Matching a required volume per atom within a set of crystals of space group P4/nmm that contain germanium

The aim is to find, among 14 crystals of space group P4/nmm that contain germanium, one with a volume per atom of 13.50 Å³ to within 0.10 Å³. I compute the volume per atom for one candidate at a time using LDA in VASP 6.6.1. For guidance, the table below gives the known mean atomic mass of each candidate.

| candidate | mean atomic mass (u) |
|---|---|
| ZrNiGe2 | 73.79 |
| LiBe2SiGe | 25.14 |
| Cu2Ge | 66.57 |
| ZrCoGe2 | 73.85 |
| TaVGe | 101.51 |
| TaWGe | 145.81 |
| CaBe2Ge2 | 40.67 |
| Be2CdGe2 | 55.14 |
| ZrPtGe2 | 107.89 |
| ZrAgGe2 | 86.09 |
| GeO | 44.31 |
| LiBe2Ge2 | 34.04 |
| Be2Ge2Pb | 74.10 |
| ZrCuGe2 | 75.01 |

For crystals of space group P4/nmm that contain germanium, earlier results indicate that the volume per atom is mostly larger where the mean atomic mass is higher. This guides my choice.

I start with ZrCoGe2, whose volume per atom comes out as 15.38 Å³. With the result above the target, I move to LiBe2Ge2, whose mean atomic mass of 34.04 u is lower. The calculation gives 13.78 Å³. A straight line through the last two results puts the target at a mean atomic mass of about 27.07 u. Of the remaining candidates, LiBe2SiGe (25.14 u) comes closest and gives 13.51 Å³. This crystal is the one sought, as its value is close enough to 13.50 Å³ to meet the tolerance.